# Which of the crystals that contain ruthenium has the wanted density?

This example searches 10 crystals that contain ruthenium for a density of 8.3 g/cm³, within 0.2 g/cm³. Using GPAW 26.7.0 with LDA, we calculate the candidates one by one. The table below gives the known mean atomic mass of each candidate.

| candidate | structure | mean atomic mass (u) |
|---|---|---|
| NbRuBi | half-Heusler | 134.3 |
| AlGaNiRu | P4mm | 64.1 |
| Al2CuRu | P4/mmm | 54.6 |
| Ti2AlRu | P4/mmm | 55.9 |
| VRuGe | P-6m2 | 74.9 |
| GaRu | CsCl type | 85.4 |
| AlRu | CsCl type | 64.0 |
| Al2Ru | Fddd | 51.7 |
| TiTaAlRu | P4mm | 89.2 |
| TiRuSb | half-Heusler | 90.2 |

Earlier results for crystals that contain ruthenium show that those with a higher mean atomic mass mostly have a higher density, and this guides the choice of candidates.

For the first candidate, TiTaAlRu, the density is 9.7 g/cm³. This is above the target. A lower mean atomic mass should help. AlGaNiRu has a mean atomic mass of 64.1 u, and its result is 8.7 g/cm³. Joining the last two results with a straight line points to a mean atomic mass near 54.1 u. The closest remaining candidate is Al2CuRu, at 54.6 u, which yields 7.1 g/cm³. A linear estimate from the two most recent results suggests a mean atomic mass of roughly 61.7 u. The closest candidate left is AlRu, at 64.0 u, which yields 8.2 g/cm³. With this result the search ends: this crystal is the one that was looked for.